## The pressure at which MgZnGeSnO6 (R3) reaches a chosen band gap

I looked for the pressure at which MgZnGeSnO6 (R3) has a band gap of 4.32 eV, allowing 0.01 eV either way, using HSE06@PBE in GPAW. The crystal structures had been relaxed beforehand with PBEsol. Runs are possible only at the following settings: 0, 2, 4 and 6 GPa.

I began at 0 GPa, which gave 4.16 eV. 4 GPa was tried next, because the first run, made at the end of the range of settings, gave a value that was too low and left candidates on one side only. It gave 4.32 eV. As this is within the tolerance, no further runs were needed. The search took two runs in total.